# How the biaxial strain in the (0001) plane can bring W2MoN3 (P3m1) to a wanted mean nearest-neighbour distance

Using SIESTA 5.4.2 with AM05, runs at several settings were made to find the biaxial strain in the (0001) plane at which the mean nearest-neighbour distance of W2MoN3 (P3m1) is 1.9749 Å, within 0.0008 Å. Only the settings -2, -1, 0, +1 and +2 % were available for the runs.

At 0 %, the first calculation gives 1.9826 Å.

Since the value is too high and a single run cannot tell which direction to move in, a second run at +2 % was needed, and it gives 1.9746 Å. This is close enough to the target of 1.9749 Å, so the search ended after two runs.